Crystals of two elements with a chosen band gap

Using GPAW 26.7.0 with TASK, the band gap is calculated for one of 11 crystals of two elements after another, until one comes within 0.2 eV of 5.8 eV. The crystal structures were relaxed with r2SCAN+rVV10 before these calculations. Each candidate's mean atomic mass is already available, as listed here.

| candidate | structure | mean atomic mass (u) |
|---|---|---|
| BS | R-3m | 21.44 |
| AlS | R-3m | 29.52 |
| BN | R3m | 12.41 |
| PbO | wurtzite | 111.60 |
| GeSe | Pnma | 75.80 |
| PbO | P4/nmm | 111.60 |
| BN | P6_3/mmc | 12.41 |
| MoS3 | Pnma | 48.03 |
| CaO | rock salt | 28.04 |
| PbO | zinc blende | 111.60 |
| Sn3O4 | P2_1/c | 60.02 |

Among crystals of two elements, a higher mean atomic mass has mostly gone with a smaller band gap in earlier results. That is a useful guide for picking the next candidate.

The first candidate is Sn3O4, and its band gap comes out as 2.8 eV. The value falls short, so the search turns to BN (R3m), whose mean atomic mass is lower at 12.41 u. Its result is 5.7 eV. That matches 5.8 eV within the tolerance, so this crystal is the one sought, found after two runs.